The aim was to find the biaxial strain in the (0001) plane that brings the volume per atom of Ta4VN5 (P-6m2) to 10.279 Å³, within a tolerance of 0.030 Å³, on the basis of r2SCAN calculations carried out in GPAW 26.7.0. Runs can be carried out only at -1.6, -0.8, 0, +0.8 and +1.6 %, with no intermediate settings.

Starting at 0 %, we obtain 10.398 Å³.

So far the value is too high. It is known that stretching a crystal usually gives it more volume, and the search therefore continues with -1.6 %, for which we obtain 10.123 Å³.

From a straight line through the last two points, the target should lie at roughly -0.69 %. The run at -0.8 %, the nearest setting available, yields 10.259 Å³.

The result lies close enough to 10.279 Å³ to fall within the tolerance, and no further runs are needed.